We want the biaxial strain in the (100) plane at which Ni3Ru7 (Amm2) has a density of 11.17 g/cm³, give or take 0.03 g/cm³. The runs below use PBE in VASP 6.6.1. You can't pick an arbitrary value here. Runs are possible only at -1.6, -0.8, 0, +0.8 and +1.6 %.

At 0 % the result is 11.29 g/cm³. The value so far is too high. Since stretching a crystal usually lowers its density, the next setting to try is +1.6 %, and that gives 11.04 g/cm³.

Fitting a straight line to the last two runs suggests +0.77 %. The closest setting on offer is +0.8 %, and the result is 11.16 g/cm³. +0.8 % is the answer, with 11.16 g/cm³, reached in three runs.